Among 12 crystals with the rock-salt structure, one is sought with a shear modulus of 46.98 GPa, within 5.00 GPa. Since each shear modulus must be calculated with PET-MAD-S 1.6 in UPET 0.3.1, the candidates are taken one by one.

The mean nearest-neighbour distance of each candidate is known from earlier calculations and is listed in the following table.

\begin{tabular}{lr}
\hline
candidate & mean nearest-neighbour distance (Å) \\
\hline
AlN & 2.019 \\
GeS & 2.709 \\
GeSn & 2.882 \\
SnS & 2.914 \\
GeC & 2.168 \\
InS & 2.818 \\
SnP & 2.775 \\
InP & 2.746 \\
VN & 2.053 \\
HfN & 2.265 \\
MgS & 2.604 \\
TaN & 2.197 \\
\hline
\end{tabular}

For crystals with the rock-salt structure, earlier results indicate that a larger mean nearest-neighbour distance mostly goes with a lower shear modulus, and the choice of candidates is guided by this.

For SnP, taken first, the result is 40.62 GPa. This is too low, so a crystal with a smaller mean nearest-neighbour distance is chosen next: InP, with a mean nearest-neighbour distance of 2.746 Å. It gives 49.52 GPa. With this value the target of 46.98 GPa is met within the tolerance, and this crystal is taken as the one sought.